Searching among crystals that contain oxygen for a target band gap

Goal: find which of 10 crystals that contain oxygen has a band gap of 1.453 eV, within 0.100 eV. We calculate the band gap one candidate at a time with PBEsol+D3 in SIESTA. Before these calculations, all structures had been relaxed with r2SCAN. Known mean atomic mass values for the candidates:

| candidate | structure | mean atomic mass (u) |
|---|---|---|
| MgCd3O4 | Amm2 | 53.2 |
| La4SeS3O4 | Cm | 66.2 |
| Ga2In2GeO8 | C2/m | 43.8 |
| MgZn3O4 | Amm2 | 35.6 |
| CdSnO2 | Pmn2_1 | 65.8 |
| CdO | P4_2/mnm | 64.2 |
| RbSn2As3O12 | R-3 | 41.1 |
| AlInO3 | R3c | 38.0 |
| MgZnCd2O4 | Amm2 | 47.3 |
| GaInCdO4 | R3m | 51.6 |

The choice is guided by earlier results for crystals that contain oxygen, where a higher mean atomic mass mostly came with a smaller band gap.

We started with AlInO3. Its band gap comes out at 2.388 eV. The last result is above the target, so the search moves to a higher mean atomic mass. MgZnCd2O4, with 47.3 u, gives 0.589 eV. A straight line through the last two results puts the target at a mean atomic mass of about 42.8 u. Of those left, Ga2In2GeO8 (43.8 u) is closest, and it gives 1.420 eV. That settles it: this is the crystal we were looking for.